**Tuning the density of SiGe (Cm) by biaxial strain in the (001) plane**

We looked for the biaxial strain in the (001) plane at which the density of SiGe (Cm) comes to 3.724 g/cm³, allowing a tolerance of 0.009 g/cm³. Each run used PBE in GPAW. Calculations are available only at the following settings: 0, +1, +2 and +3 %.

The first run, at +2 %, gives 3.666 g/cm³.

The value so far is too low. Since stretching a crystal usually lowers its density, the next setting to try is 0 %, which gives 3.784 g/cm³.

A straight-line estimate through the last two runs lands at about +1.0 %. Since +1 % is the nearest available setting, that was run next, giving 3.725 g/cm³.

The search is finished: the result lies within the tolerance, reached in three runs.